Tuning the density of Bi4BrCl3O4 (Amm2) by biaxial strain in the (001) plane

At which biaxial strain in the (001) plane does the density of Bi4BrCl3O4 (Amm2) reach 7.844 g/cm³, within 0.007 g/cm³? We answer this with calculations using SevenNet-0+D3(BJ) in SevenNet. The available settings are -3, -1.5, 0, +1.5 and +3 %. Values between them cannot be run.

The first setting tried is 0 %, which gives 7.860 g/cm³.

The next run uses +3 % and gives 7.811 g/cm³. This choice follows from two facts: the value so far is too high, and stretching a crystal usually lowers its density.

A straight line through the last two runs reaches the target at about +1.0 %. The nearest available setting is +1.5 %, and it gives 7.827 g/cm³.

The target of 7.844 g/cm³ lies between the results of 0 % and +1.5 %. These two settings are neighbours, so there is nothing left to try between them, and neither result is within the tolerance. The closer result belongs to 0 %, at 7.860 g/cm³. By linear interpolation, the target would be reached at about +0.7 %.

All runs from this section are collected in the following table, in the order they were carried out.

| strain (%) | density (g/cm³) |
|---|---|
| 0 | 7.860 |
| 3 | 7.811 |
| 1.5 | 7.827 |